I searched for the pressure at which the volume per atom of Si2GeSn (P3m1) comes to 23.72 Å³, with a tolerance of 0.06 Å³, running GFN1-xTB in tblite. Keep in mind that I can only compute at 0, 1, 2 and 4 GPa.

I started at 0 GPa and got 24.91 Å³. The current value is too high. I went to 2 GPa because pressure lowers the volume per atom, and that run returned 24.25 Å³. Linearly, the last two runs point to about 3.6 GPa. I used 4 GPa, the nearest available setting, which comes out at 23.69 Å³. That falls inside the tolerance, and the search took three runs in total.